## Picking out one of the crystals of four elements by its lattice thermal conductivity at 300 K

Here 10 crystals of four elements are screened for a lattice thermal conductivity at 300 K of 16.71 W/(m K), with a tolerance of 0.60 W/(m K), by calculating one candidate after the other with PBEsol in the unnamed plane-wave code.

For each candidate, the transverse speed of sound is known from previous calculations and is shown below.

| candidate | structure | transverse speed of sound (km/s) |
|---|---|---|
| ZnAg2GeTe4 | I-4 | 1.69 |
| Zn3Be2SeS4 | I-4m2 | 3.27 |
| MgCu2GeTe4 | I-42m | 1.89 |
| Cu2AgSbSe4 | I-42m | 1.76 |
| ZnAu2GeTe4 | I-4 | 1.59 |
| CuGeAsSe | R3m | 2.24 |
| Zn2Cd2TeS3 | P3m1 | 1.98 |
| Ga4In2Sb3As3 | P3m1 | 2.31 |
| Mg2Zn2TeS3 | P3m1 | 2.34 |
| Al2Ga4Sb3P3 | P3m1 | 2.82 |

Since earlier results for crystals of four elements show that a higher transverse speed of sound mostly comes with a higher lattice thermal conductivity at 300 K, that relation is used to decide which candidate to try. The first candidate is Ga4In2Sb3As3, and its lattice thermal conductivity at 300 K comes out at 13.23 W/(m K). The result is too low, so a crystal whose transverse speed of sound is higher comes next. That is Al2Ga4Sb3P3 (2.82 km/s), which gives 13.52 W/(m K). The value falls short, so the next choice is Zn3Be2SeS4, whose transverse speed of sound of 3.27 km/s is higher. Its result is 24.18 W/(m K). Going by the results so far and the rule that guided the search, the crystal we want should have a transverse speed of sound somewhere between 2.82 km/s and 3.27 km/s, but none of the candidates still untried falls in that range. The closest result came from Al2Ga4Sb3P3, at 13.52 W/(m K), so this is where the search ends after three runs.